## Search over biaxial strain in the (100) plane for a chosen density of CaYPS (P4/mmm)

Target for CaYPS (P4/mmm): a density of 3.719 g/cm³, within 0.006 g/cm³. I vary the biaxial strain in the (100) plane and calculate each setting with PBEsol in VASP. I can only run the calculations at -2.4, -1.6, -0.8 and 0 %.

Run 1, at 0 %, gives 3.597 g/cm³.

The value so far is too low. Since stretching a crystal usually lowers its density, I moved to −0.8 %, which gives 3.636 g/cm³.

The linear estimate from the last two runs is about −2.50 %. Nearest setting available: −2.4 %. Result: 3.717 g/cm³.

Close enough to 3.719 g/cm³. I stop the search after three runs.